Matching a required shear modulus within crystals of space group P-6m2 that contain sulfur

I want to find which of the 9 crystals of space group P-6m2 that contain sulfur reaches a shear modulus of 18 GPa, within 1 GPa. To answer this I calculate one candidate at a time with PET-MAD-S 1.6+D3(BJ) in UPET. I collected the formation energy of the candidates from earlier calculations in the following table.

```
candidate,formation energy (eV/atom)
In2SeS,-0.7090
In4Se3S,-0.6879
W2TeS3,-0.7304
GaInSeS,-0.6964
Ga2SeS,-0.7572
Y4As2S3,-1.9503
WMoSe2S2,-0.8706
Ga4Se3S,-0.7204
Al4Se3S,-0.8638
```

Earlier results for crystals of space group P-6m2 that contain sulfur show that those with a higher formation energy mostly have a lower shear modulus. This relation guides the choice among the candidates.

1. For Y4As2S3, the first candidate, I get 36 GPa.
2. The value lies above the target, which points to a higher formation energy. The next candidate is WMoSe2S2, with -0.8706 eV/atom, and it yields 44 GPa.
3. This is against the rule of thumb: WMoSe2S2 lies further from the target than before. Other factors besides formation energy play a part, so I keep searching. Since the result is above the target, I picked a crystal with a higher formation energy: In4Se3S, at -0.6879 eV/atom. It gives 16 GPa.
4. Linear estimate from the last two results: a formation energy of about -0.7009 eV/atom. Nearest remaining candidate: GaInSeS, with -0.6964 eV/atom. Result: 18 GPa.

The result meets the target value 18 GPa, so this is the crystal I was looking for.